# Search over strain along [100] under uniaxial stress for a chosen uniaxial stress of ZnSb (Pbca)

Target: a uniaxial stress of 0.91 GPa for ZnSb (Pbca), within 0.20 GPa. Calculations with r2SCAN in the unnamed plane-wave code search over strain along [100] under uniaxial stress. The search is limited to runs at -2, -1, +1 and +2 %.

Run one: +2 %, with 1.52 GPa. Because more stretching needs more tensile stress, a value that is too high points to −1 %. That setting gives −0.84 GPa.

The last two runs, joined by a straight line, point to about +1.2 %. +1 % is the closest available and gives 0.79 GPa. This is within tolerance of the target, 0.91 GPa, and the search ends after three runs.